Question: which share of Cl replaced by F gives Cs2CdCl4 (I4/mmm) a band gap of 3.75 eV, to within 0.04 eV? Runs with GPAW at the LDA level settle it. All crystal structures had been relaxed with PBE before these calculations. We can run at 0, 25, 50, 75 and 100 % and at no other setting.

Starting at 25 %, we obtain 2.97 eV. The value is too low. With only one point, the direction is unclear, so we try 75 %, which gives 3.22 eV.

The step helped but fell short. A run further on, at 100 %, gives 3.73 eV. This lies close enough to the target of 3.75 eV, and the search is complete after three runs.